### Finding the pressure that sets the volume per atom of YNi2Si2 (I4/mmm)

Which pressure gives YNi2Si2 (I4/mmm) a volume per atom of 14.538 Å³, within 0.040 Å³? Runs with PW91 in SIESTA are used to find it. Runs are available only at 0, 2, 4, 6 and 8 GPa.

Starting at 0 GPa, the calculation gives 15.127 Å³. The last result was too high. The next setting was chosen on the side indicated by a known effect. That effect is that pressure lowers the volume per atom. With 4 GPa, the value is 14.730 Å³.

A straight line through the last two results meets the target near 5.9 GPa. The run at 6 GPa gives 14.540 Å³. The target of 14.538 Å³ is reached within the tolerance. The search ends here after three runs.